We looked for a crystal with a minimum optical phonon frequency of 225.19 cm⁻¹, within 6.00 cm⁻¹, among 14 crystals with the Heusler structure. Each candidate was calculated in turn with PET-OMAD-S in UPET 0.3.1.

The volume per atom of each candidate was known from earlier calculations and is listed in the following table.

\begin{tabular}{lr}
\hline
candidate & volume per atom (Å³) \\
\hline
ZrZnIr2 & 15.4 \\
LiZnPd2 & 13.2 \\
AlGaCo2 & 11.3 \\
ScAlAg2 & 17.2 \\
MgInSn2 & 24.8 \\
YPt2Sn & 19.0 \\
Li2MgPb & 19.1 \\
MgZnCd2 & 19.0 \\
VGaFe2 & 11.2 \\
ScInNi2 & 14.8 \\
SrCdHg2 & 24.9 \\
LuTlCu2 & 17.3 \\
LiCuPd2 & 12.9 \\
LuRu2Sn & 16.8 \\
\hline
\end{tabular}

The selection was guided by earlier results for crystals with the Heusler structure, in which the minimum optical phonon frequency was mostly lower where the volume per atom was larger. The search began with LuTlCu2, which gave 104.33 cm⁻¹. Since the result was too low, the search moved to VGaFe2, a crystal with a smaller volume per atom of 11.2 Å³. Its value was 221.11 cm⁻¹. It was thus the crystal that had been looked for, with a result matching the target of 225.19 cm⁻¹.